**Determination of the strain along [100] under uniaxial stress at which YAlGaN3 (Cm) attains a target minimum direct gap**

Target: a minimum direct gap of 2.612 eV (tolerance 0.006 eV) for YAlGaN3 (Cm), adjusted through the strain along [100] under uniaxial stress. Method: PBE, Quantum ESPRESSO 7.5. Within this data set, the setting takes the values -1.5, 0, +1.5 and +3 % only.

The search starts at 0 %, with a result of 2.571 eV. As the value is below the target and its dependence on the setting is not yet known, a further run was made at +3 %, yielding 2.484 eV. The last two results, connected by a straight line, meet the target at about -1.4 %. At -1.5 %, the closest available setting, the result is 2.611 eV. The deviation from the target of 2.612 eV is within the tolerance, and the search ends after three runs.